## Lattice parameter a of La2GeI2 (R-3m) as a function of pressure

At which pressure does the lattice parameter a of La2GeI2 (R-3m) come to 4.257 Å, within 0.010 Å? Runs with PET-OMat-S+D3(BJ) in UPET were made to find out. Runs were possible only at the following settings: 0, 2, 4, 6 and 8 GPa.

At 0 GPa, the first run gave 4.420 Å. With the value so far too high, the search moved to the side indicated by the physics, because pressure usually shortens the lattice parameters. The run at 2 GPa gave 4.336 Å. From the last two runs, a linear estimate pointed to about 3.9 GPa. At 4 GPa, the nearest setting available, the result was 4.263 Å. That met the target of 4.257 Å within the tolerance, so the search stopped.